Strain along [001] under uniaxial stress required for a target effective electron mass in La2LuAlO6 (C2/m)

To find the strain along [001] under uniaxial stress giving La2LuAlO6 (C2/m) an effective electron mass of 1.090 mₑ (tolerance 0.006 mₑ), a series of LDA calculations was run in VASP 6.6.1. Settings other than -1.6, -0.8, 0, +0.8 and +1.6 % cannot be run.

The first run, at 0 %, gives 1.060 mₑ. Too low. With a single point the direction is undetermined, so +0.8 % is tried next and gives 1.088 mₑ. The deviation from the target is within the tolerance, which ends the search.